Screening crystals that contain arsenic for a target transverse speed of sound

The search covers 9 crystals that contain arsenic, with the goal of a transverse speed of sound of 2.53 km/s within 0.03 km/s. One candidate at a time is calculated with PBEsol, run in the unnamed code. The mean nearest-neighbour distance of each candidate is already known from earlier calculations and is listed in the table below.

```
candidate     structure  mean nearest-neighbour distance (Å)
Ga3CuAs2Se2       P-4m2                                2.417
Ba2Mn2As2O     P6_3/mmc                                2.455
GaNi5As          P4/mmm                                2.362
Ga3InAs2P2           Pm                                2.397
Al2In4SbAs4P         P1                                2.496
ZnGa2SiAs4        I-42m                                2.397
ThAs2            P4/nmm                                2.930
Al3As2P            Imm2                                2.400
In2BiAs           I-42d                                2.714
```

In earlier results for crystals that contain arsenic, candidates with a larger mean nearest-neighbour distance have mostly had a lower transverse speed of sound. This is used here to narrow the choice.

The search starts with Al3As2P. Its calculated transverse speed of sound is 3.55 km/s. As the result exceeds the target, we turn to a crystal with a larger mean nearest-neighbour distance, namely In2BiAs (2.714 Å), which yields 1.72 km/s. As the result falls short of the target, we turn to a crystal with a smaller mean nearest-neighbour distance, namely Ga3CuAs2Se2 (2.417 Å), which yields 2.53 km/s. This crystal meets the requirement, and the search is complete after three runs.